For B2SbAs (R3m), the strain along [0001] under uniaxial stress is sought at which the density comes to 5.645 g/cm³, with a tolerance of 0.008 g/cm³. Each run is an optB88-vdW calculation in VASP. Calculations are available only at -2, -1, 0, +1 and +2 %.

The search starts at 0 %, where the result is 5.559 g/cm³. It is known that stretching a crystal usually lowers its density. Given a result that is too low, the search continued with -1 %, which gave 5.601 g/cm³. A straight line through the last two runs reaches the target at about -2.0 %. The nearest available setting is -2 %, which gives 5.642 g/cm³. The value falls within the tolerance, which ends the search after three runs.